### Setting the shortest interatomic distance of CuI (zinc blende) by adjusting the isotropic strain

At what isotropic strain does CuI (zinc blende) reach a shortest interatomic distance of 2.594 Å, to within 0.005 Å? Calculations with PBE in the unnamed code answer this. We can run calculations at -3, -2.5, -2, -1.5, -0.5, 0, +1.5, +2, +2.5 and +3 % and at no other settings.

At 0 %, the first value obtained is 2.632 Å. As stretching the lattice lengthens the bonds, and the result so far is too high, −2.5 % is tried next. It yields 2.567 Å. From a straight line through the last two runs, the target should lie near −1.46 %. A run at −1.5 %, the nearest setting on offer, gives 2.593 Å. That is within the tolerance, and the search is complete.